Search among 11 crystals of space group P2/m for one with a Debye temperature of 212.5 K, with a tolerance of 10.0 K. The Debye temperature of each candidate is calculated in turn, with SevenNet-l3i5 in SevenNet.

Mean nearest-neighbour distances for each candidate, from earlier calculations:

```
candidate	mean nearest-neighbour distance (Å)
Sn6Se5S	2.991
FeCo2Pt	2.589
Cr2FeCoMo2B4	2.079
Na3Co3GeO8	2.010
TaNbMo2	2.771
GaInSe2	2.826
Mg4HfSnO8	2.055
FeCo2Pd	2.591
FeCo2Ni	2.499
Co3Ni2Cu3	2.476
HfGeSn2O8	2.016
```

Previous data on crystals of space group P2/m link a larger mean nearest-neighbour distance to a lower Debye temperature in most cases, and that steers which candidate comes next. A first calculation on FeCo2Pt returns 363.3 K. Above target, so the next pick is Sn6Se5S, whose mean nearest-neighbour distance, 2.991 Å, is larger. Result: 213.6 K. Close enough to 212.5 K. This crystal is the one, found after two runs.